**Progress on finding the biaxial strain in the (10-10) plane that gives MgZn5O6 (P3m1) the wanted density**

For MgZn5O6 (P3m1) we set out to find the biaxial strain in the (10-10) plane at which its density reaches 5.306 g/cm³, within 0.010 g/cm³, by calculation with PET-OMAD-S in UPET. The set of settings we were able to run comprises -3, -1.5, 0, +1.5 and +3 % and nothing else.

Our starting point was +3 %, where the calculation gave 5.102 g/cm³.

The value obtained so far was too low, and since stretching a crystal usually lowers its density, the search moved to 0 %, which gave 5.232 g/cm³.

Drawing a straight line through the two most recent results puts the target near -1.7 %. We therefore chose -1.5 %, which is as close as the settings allow, and found 5.302 g/cm³.

This lies within the tolerance, so the search ended here after three runs.

The following table gathers the runs covered so far and keeps them in the order in which they were done.

| strain (%) | density (g/cm³) |
|---|---|
| 3 | 5.102 |
| 0 | 5.232 |
| -1.5 | 5.302 |